# Searching crystals that contain zinc for a target minimum direct gap

One candidate at a time, calculations with LDA in FLEUR MaX-R8.1 determine the minimum direct gap until one of 11 crystals that contain zinc gives 3.759 eV within 0.100 eV. A separate method, PBEsol, supplies the relaxed crystal structures used here. Each candidate comes with a known mean atomic mass, given below.

| candidate | structure | mean atomic mass (u) |
|---|---|---|
| Mg5ZnO6 | Cmmm | 23.57 |
| Zn3TeSe2 | I-4m2 | 80.28 |
| MgZnO2 | P3m1 | 30.42 |
| MgZnTeSe | R3m | 74.06 |
| ZnS | R3m | 48.72 |
| ZnGa2O4 | spinel | 38.40 |
| KZnF3 | cubic perovskite | 32.29 |
| TiZnO3 | R3c | 32.25 |
| ZnF2 | rutile | 34.46 |
| Sc2ZnSnO6 | P-6m2 | 37.00 |
| ZnAl2S4 | spinel | 35.37 |

In earlier results for crystals that contain zinc, the minimum direct gap is mostly smaller when the mean atomic mass is higher. The candidates are chosen with this in mind.

The first candidate is MgZnTeSe. Its minimum direct gap is 1.403 eV. The value is too low, so ZnGa2O4, with a lower mean atomic mass of 38.40 u, comes next and gives 2.686 eV. Too low. A candidate with a lower mean atomic mass follows, namely MgZnO2 at 30.42 u, and yields 1.740 eV. Against the rule of thumb, MgZnO2 lands further from the target. The mean atomic mass is not all that counts. Since the value lies below the target, the search picks Mg5ZnO6, whose mean atomic mass of 23.57 u is lower. It gives 3.816 eV. The search ends here, after four runs, with this crystal as the answer.